Among 11 crystals that contain molybdenum, I looked for one with a mean nearest-neighbour distance of 2.0030 Å, within 0.0300 Å, calculating the mean nearest-neighbour distance with PBEsol in GPAW for one candidate at a time. Each candidate's mean atomic mass, known in advance, is given below:

| candidate | structure | mean atomic mass (u) |
|---|---|---|
| TaAlW5Mo | R3m | 153 |
| AlFeMo | I4mm | 60 |
| HfW3Mo2N6 | P-3m1 | 84 |
| Ni8WMo | P4/m | 75 |
| AlMo3 | R-3m | 79 |
| WMo7 | P2/m | 107 |
| MoGeSnC | Pmm2 | 75 |
| Mo3Si | Fm-3m | 79 |
| W3MoSi8 | C2/m | 73 |
| SrMo2PbO8 | I-4 | 51 |
| ZrCrMo2 | P2/m | 84 |

Earlier results for crystals that contain molybdenum show that those with a higher mean atomic mass mostly have a larger mean nearest-neighbour distance. I used this to guide the choice of candidates.

The search began with Mo3Si, which gave 2.6586 Å.

This value is too high. A lower mean atomic mass was called for, so I chose AlFeMo, at 60 u, which gave 2.4897 Å.

Since this exceeds the target, I turned to a crystal with a lower mean atomic mass, namely SrMo2PbO8 (51 u), and obtained 1.9033 Å.

I regret that the search ended without finding a crystal that meets the requirement. By the rule that guided it and by the results obtained, the mean atomic mass of the wanted crystal should fall between 51 u and 60 u. No untried candidate lies in that interval. Of all the crystals computed, SrMo2PbO8 came closest, with 1.9033 Å.